**Worked solution: a target maximum zone-centre phonon frequency without LO shift among crystals that contain lithium**

Here I look among 12 crystals that contain lithium for one with a maximum zone-centre phonon frequency without LO shift of 173 cm⁻¹ within 6 cm⁻¹, calculating each candidate in turn with r2SCAN in GPAW.

For each candidate I already know the mean nearest-neighbour distance from earlier calculations:

```
candidate              mean nearest-neighbour distance (Å)
LiAl (Fd-3m)                                        2.7526
Li2InCd (F-43m)                                     2.9074
LiHg3 (Cu3Au type)                                  3.1469
Li2IBr (P4/mmm)                                     2.8821
LiGaPd2 (Heusler)                                   2.6021
Cs2LiYCl6 (Fm-3m)                                   2.8316
LiPd (CsCl type)                                    2.5722
LiGa2Ir (Heusler)                                   2.6122
LiAl2Pd (Heusler)                                   2.6295
Li2Se (antifluorite)                                2.6011
LiCd (CsCl type)                                    2.8489
LiMgSb (half-Heusler)                               2.7447
```

Among crystals that contain lithium, a larger mean nearest-neighbour distance has mostly gone with a lower maximum zone-centre phonon frequency without LO shift in earlier results, and this guides my choice. The first candidate is Cs2LiYCl6. Its maximum zone-centre phonon frequency without LO shift is 283 cm⁻¹. Too high. I move to a larger mean nearest-neighbour distance and choose Li2InCd (2.9074 Å), which gives 314 cm⁻¹. With Li2InCd I went further from the target, contrary to the rule of thumb. The mean nearest-neighbour distance alone does not decide the matter, and I go on. To bring the value down I need a larger mean nearest-neighbour distance, so I calculate LiHg3 (3.1469 Å) and find 171 cm⁻¹. LiHg3 gives 171 cm⁻¹, which lies within the tolerance. So the answer is LiHg3, found in three runs.